**Searching crystals that contain magnesium for a wanted bulk modulus**

The task: find, among 12 crystals that contain magnesium, one with a bulk modulus of 86 GPa, to within 3 GPa. Each candidate is calculated separately with PBEsol in Quantum ESPRESSO 7.5.

The table lists the formation energy for each candidate. These values come from earlier calculations.

```
candidate,formation energy (eV/atom)
Mg2HgO3 (I4/mmm),-1.754
MgZnO2 (P3m1),-2.074
MgSe (rock salt),-1.261
Mg3ZnTe4 (P-43m),-0.700
Mg4AuRh3 (Im-3m),-0.478
MgZr2IN3 (P4/mmm),-1.378
MgMnTeSe (Pmm2),-0.525
MgS (zinc blende),-1.421
MgSe (zinc blende),-1.210
MgInAg2 (Heusler),-0.191
Mg3PbB (Pm-3m),0.177
Mg3GaP (Pm-3m),-0.017
```

We use a trend from earlier results. In crystals that contain magnesium, the bulk modulus is mostly lower when the formation energy is higher. We calculate Mg4AuRh3 first. It gives 122 GPa. The result is above the target. Next: a crystal with a higher formation energy, namely Mg3PbB (0.177 eV/atom). Result: 54 GPa. From a straight line through the two most recent points, a formation energy of about -0.131 eV/atom is expected to meet the target. Among those left, MgInAg2 (-0.191 eV/atom) is nearest, and its result is 84 GPa. So the search ends with this crystal, close enough to 86 GPa.